**Search over strain along [100] under uniaxial stress for a chosen maximum zone-centre phonon frequency without LO shift of YSc2N3 (Immm)**

Target: a maximum zone-centre phonon frequency without LO shift of 554.22 cm⁻¹ for YSc2N3 (Immm), within 0.90 cm⁻¹. Setting varied: strain along [100] under uniaxial stress. Each run is calculated with r2SCAN in VASP 6.6.1. Runs are available only at the following settings: -0.5, 0, +0.5 and +1 %.

The initial run is made at 0 % and gives 555.92 cm⁻¹.

Too high, but a single run cannot show which way to move. The second run, at +1 %, yields 547.58 cm⁻¹.

Between 0 % and +1 % the result crosses the target, so +0.5 % is tried next and gives 551.67 cm⁻¹.

Between 0 % and +0.5 % the result passes the target of 554.22 cm⁻¹, but both values stay outside the tolerance and no further setting is available. The best result is 555.92 cm⁻¹, at 0 %. A straight line through the two results reaches the target at about +0.20 %.